The question was what biaxial strain in the (001) plane brings the volume per atom of Ti3MoSi2C6 (C2) to 12.214 Å³, give or take 0.020 Å³. I searched for the answer with SevenNet-0 in SevenNet 0.13.0. The settings available to me are -2, -1, 0, +1 and +2 %, and nothing in between.

I started at −1 % and got 12.031 Å³. The value so far was too low. Since stretching a crystal usually gives it more volume, I knew which side to go to, and the next run at +1 % gave 12.213 Å³. This meets the target of 12.214 Å³ within the tolerance, and I ended the search after two runs.